A crystal with a band gap of 1.9 eV, within 0.1 eV, was sought among 8 crystals that contain arsenic. The band gap was calculated for one candidate after another with HSE06 in VASP 6.6.1. The candidates are listed below together with their mean atomic mass, known from before.

\begin{tabular}{lrr}
\hline
candidate & structure & mean atomic mass (u) \\
\hline
Ca8Bi3AsO2 & Amm2 & 75.32 \\
CdSiAsP & Cc & 61.60 \\
InAsO3 & R3m & 47.55 \\
Sb3As5Te6 & Pm & 107.53 \\
CdGeAs2 & I-42d & 83.72 \\
Al5In3Sb4As4 & Cm & 79.13 \\
Be2SiSnSbAs3 & P1 & 63.92 \\
YAsO3 & R3m & 42.36 \\
\hline
\end{tabular}

The candidates were chosen with the help of earlier results for crystals that contain arsenic, in which a higher mean atomic mass mostly goes together with a smaller band gap. The search was started with YAsO3, which gave 5.6 eV. To bring the result down, CdGeAs2 was taken next, as its mean atomic mass of 83.72 u is higher. It gave 0.5 eV. From a straight line through the last two results, a mean atomic mass of about 72.37 u would be needed. Ca8Bi3AsO2, with 75.32 u, is the closest of those left and gave 1.6 eV. To bring the result up, CdSiAsP was taken next, as its mean atomic mass of 61.60 u is lower. It gave 1.9 eV. With this value the target of 1.9 eV is reached within the tolerance, and this crystal was taken as the answer after four runs.